# A wanted band gap among crystals of space group P1

Task: among 9 crystals of space group P1, find one with a band gap of 3.6 eV, within 0.2 eV. The band gap is calculated one candidate at a time with PW91 in GPAW. Before these calculations, all structures had been relaxed with PBEsol.

Candidates with their known mean atomic mass:

| candidate | mean atomic mass (u) |
|---|---|
| ZrTiSi2O8 | 26.9 |
| Si6Ge3Sn2C | 53.0 |
| Y2TaNbO8 | 48.3 |
| Al3PdPt3Ge | 105.7 |
| Al2CdTe2Se2 | 82.8 |
| Al3Pd2Pt2Ge | 94.6 |
| ScAl6GaN8 | 24.3 |
| Sc2Al2GaInN6 | 34.4 |
| K2Li8TaNbO10 | 25.8 |

The choice rests on earlier results for crystals of space group P1. There, the band gap is mostly smaller where the mean atomic mass is higher.

First up: Si6Ge3Sn2C. Result: 0.0 eV. The last result is below the target, so the search moves to a lower mean atomic mass. ScAl6GaN8, with 24.3 u, gives 3.7 eV. At 3.7 eV, ScAl6GaN8 is close enough to 3.6 eV. This took two runs in all.